Selecting from crystals of space group Pm-3m that contain boron by bulk modulus

We look among 10 crystals of space group Pm-3m that contain boron for one whose bulk modulus equals 28.81 GPa to within 5.00 GPa. Each candidate in turn receives a MACE-MPA-0 calculation in MACE 0.3.16. The table below lists the formation energy for every candidate, taken from earlier calculations.

```
candidate,formation energy (eV/atom)
Sc3TlB,-0.36
SrB6,-0.47
CaB6,-0.42
Sc3SnB,-0.59
GdB6,-0.47
YB6,-0.42
PrB6,-0.50
Sc3PbB,-0.48
Li3InB,0.32
LaB6,-0.58
```

The choice of the next candidate follows a trend seen in earlier results for crystals of space group Pm-3m that contain boron: a higher formation energy mostly comes with a lower bulk modulus.

A first calculation, for PrB6, returns 197.94 GPa.

Too high a value calls for a higher formation energy. With 0.32 eV/atom, Li3InB fits, and its calculation yields 28.66 GPa.

Here the result agrees with the target of 28.81 GPa, which identifies this crystal as the one sought.